Searching crystals of four elements for a given transverse speed of sound

Which of these 12 crystals of four elements reaches a transverse speed of sound of 4.8 km/s, within 0.1 km/s? Candidates are calculated singly with PET-OMAD-S+D3(BJ) in UPET.

The mean atomic mass of each candidate is already known:

```
candidate            mean atomic mass (u)
MgZn5Al4N8 (C2)                        32
Mg4AsBr3Cl2 (P-62m)                    48
Zn2Cd2Te3Se (C2)                      102
LiAlSi2N4 (I-4)                        18
YSc3InN5 (Cm)                          41
Y2ScGaN4 (R-3m)                        44
ScAl4InN6 (Cm)                         29
MgZn2SeS2 (I-4m2)                      50
ScAl4GaN6 (Cm)                         26
Sc2AlGaN4 (Cm)                         30
YSc5GaN7 (Cm)                          34
Ga4In2AsP5 (Cm)                        62
```

Use the trend found earlier for crystals of four elements: a higher mean atomic mass mostly means a lower transverse speed of sound. Calculating MgZn5Al4N8 first yields a transverse speed of sound of 2.8 km/s. This is too low, so a crystal with a lower mean atomic mass comes next: LiAlSi2N4, with a mean atomic mass of 18 u. It gives 6.0 km/s. Linear estimate from the last two results: a mean atomic mass of about 23 u. The closest remaining candidate is ScAl4GaN6, at 26 u. It gives 4.8 km/s. This is the crystal sought, found after three runs.